**Selecting from crystals that contain beryllium by Young's modulus**

The question is which of 14 crystals that contain beryllium has a Young's modulus of 250.8 GPa. A tolerance of 8.0 GPa is allowed. Each candidate is calculated one at a time with PET-OMat-S in UPET. The volume per atom of every candidate is known from earlier calculations. It is shown below.

\begin{tabular}{lrr}
\hline
candidate & structure & volume per atom (Å³) \\
\hline
Be12Co & I4/mmm & 8.049 \\
MgBe4CdTe6 & P3 & 26.630 \\
ZnBeTeSe & P3m1 & 23.178 \\
Be2Cd3TeS4 & I-4m2 & 22.509 \\
Be2Ge2As3P & Pm & 19.750 \\
TaBe12 & I4/mmm & 8.640 \\
Be2Cd5S7 & R3m & 22.667 \\
BeGeAs2 & I-42d & 20.322 \\
ZnBe2CdTeSe3 & Cm & 22.997 \\
Be4CdTe5 & I-4m2 & 25.119 \\
Be12Ni & I4/mmm & 8.172 \\
BeCd2Te3 & P3m1 & 31.608 \\
CaBe3O4 & I-42m & 8.978 \\
LiBeAs & P4/nmm & 14.480 \\
\hline
\end{tabular}

For crystals that contain beryllium, volumes per atom and Young's moduli mostly move in opposite directions in earlier results. So a larger volume per atom points to a lower Young's modulus. The choice follows this rule.

The first candidate is CaBe3O4. Its Young's modulus comes out as 112.7 GPa. Too low. The next candidate needs a smaller volume per atom. We take Be12Ni, at 8.172 Å³. The result is 184.7 GPa. The result lies below the target. So we move to a smaller volume per atom. Be12Co, with 8.049 Å³, gives 246.7 GPa. That is the crystal we wanted. The search took three runs.